### ScIn3 (Cu3Au type): biaxial strain in the (001) plane needed for a chosen strain normal to the plane

This search looks for the biaxial strain in the (001) plane that brings the strain normal to the plane of ScIn3 (Cu3Au type) to 1.54 %, within 0.20 %, using PBEsol in Quantum ESPRESSO. Runs are possible only at -2, -1, +1 and +2 %.

At -1 % the result is 0.77 %.

A crystal that is stretched in a plane usually gets thinner across it. With the current value too low, that points to -2 %, which gives 1.67 %.

Target reached within the tolerance after two runs, so no further runs are needed.